This search finds the biaxial strain in the (001) plane for which Zr2Al3Ga3 (I-4m2) reaches a strain normal to the plane of 0.554 %, with a tolerance of 0.070 %. Runs use PBEsol in VASP. The answer must come from runs at -1.6, -0.8, +0.8 and +1.6 %, since these are the only settings that can be computed.

The first run, at +0.8 %, gives −0.404 %. The current value is too low, and a crystal that is stretched in a plane usually gets thinner across it. The search therefore moves to −1.6 %. The result there is 0.763 %. A straight-line estimate gives about −1.17 %. The nearest setting, −0.8 %, yields 0.390 %. Look at −1.6 % and −0.8 %. No other setting lies between them. The target of 0.554 % falls between their results. But both results miss the tolerance. So the search ends with −0.8 % as the closest, at 0.390 %. Drawing a straight line between the two results gives about −1.15 %.